In this example we had 13 crystals that contain titanium and wanted to find one with a formation energy of -1.8434 eV/atom, within 0.1000 eV/atom. We calculated the formation energy with LDA in VASP 6.6.1, one candidate at a time. For each candidate, the mean nearest-neighbour distance was available from earlier calculations, and we gathered these values into the table below.

| candidate | structure | mean nearest-neighbour distance (Å) |
|---|---|---|
| TiTaN2 | P4/mmm | 2.13 |
| Sr3ZrTi2O9 | P-3m1 | 2.10 |
| Ti5AlRuC3 | R3m | 2.20 |
| CaTi2PbO6 | I-42m | 2.05 |
| HfTi7Si8 | Cm | 2.46 |
| Hf2TiCN2 | P-3m1 | 2.20 |
| Sr2TiSnO6 | P4mm | 2.08 |
| TiVCN | P4/mmm | 2.05 |
| TiVSi2 | Pmmm | 2.52 |
| TiNbMo2 | Heusler | 2.72 |
| Ti3AgS3 | P6_3/mmc | 2.42 |
| Zr2TiSiO8 | Pmm2 | 1.88 |
| TiO2 | rutile | 1.93 |

From earlier results we knew that, for crystals that contain titanium, the formation energy mostly rose with the mean nearest-neighbour distance. So when we needed a higher formation energy, we looked at candidates with a larger mean nearest-neighbour distance.

We started with Ti3AgS3. Its formation energy was -0.9632 eV/atom.

Too high. We moved to a crystal with a smaller mean nearest-neighbour distance and chose Ti5AlRuC3, at 2.20 Å. Its result was -0.7512 eV/atom.

Here the rule of thumb failed: the result for Ti5AlRuC3 was further from the target than before. Other things besides the mean nearest-neighbour distance played a part, so we went on. We were above the target. Following the rule of thumb, we tried TiO2, whose mean nearest-neighbour distance of 1.93 Å is smaller. The result was -3.4520 eV/atom.

The last two results defined a straight line, which met the target at a mean nearest-neighbour distance of about 2.09 Å. We chose Sr2TiSnO6 (2.08 Å) as the closest match and obtained -3.0942 eV/atom.

The result was below the target. We therefore picked TiTaN2, with a larger mean nearest-neighbour distance of 2.13 Å, and got -1.7751 eV/atom.

TiTaN2 met the target with -1.7751 eV/atom. This took five runs in total.